## Searching crystals that contain nickel for a target density

Among 14 crystals that contain nickel, I looked for one with a density of 6.3 g/cm³, within 0.2 g/cm³. I calculated the density with SevenNet-l3i5 in SevenNet, one candidate at a time. Each candidate is listed below with its mean atomic mass, known in advance.

```
candidate,structure,mean atomic mass (u)
Ni3PdSi2Ge2,Pm,60.5
Sr3Fe2NiO6,P4/mmm,44.1
Ni5Pd,P-6m2,66.6
LaDyNi2C4,Amm2,58.4
CoNiPd2Si4,P4mm,55.4
AlNi,R-3m,42.8
Ni2AsPS2,P2_1,47.9
ScNi5,P6/mmm,56.4
GaNi2Bi,Pmc2_1,99.0
ZrNi2Si2,I4/mmm,53.0
CoNiRuSi6,P3m1,43.0
MnAl3Ni4,Im-3m,46.3
Ni2AuSn,P-6m2,108.3
CoNiCu3Pt,P4mm,83.9
```

I chose candidates using a trend from earlier results for crystals that contain nickel. Within this group, a higher mean atomic mass is mostly accompanied by a higher density.

I started with Ni2AuSn, whose density came out as 10.6 g/cm³.

That is too high, so I moved to a crystal with a lower mean atomic mass: Ni5Pd, at 66.6 u. It gave 9.4 g/cm³.

Too high. I picked AlNi next, with a lower mean atomic mass of 42.8 u, and obtained 5.7 g/cm³.

A straight line through the last two results puts the target at a mean atomic mass of about 46.7 u. Of the candidates left, MnAl3Ni4 comes nearest with 46.3 u, and it gave 6.4 g/cm³.

Since this result is within the tolerance, I stopped here. This is the crystal the search was for.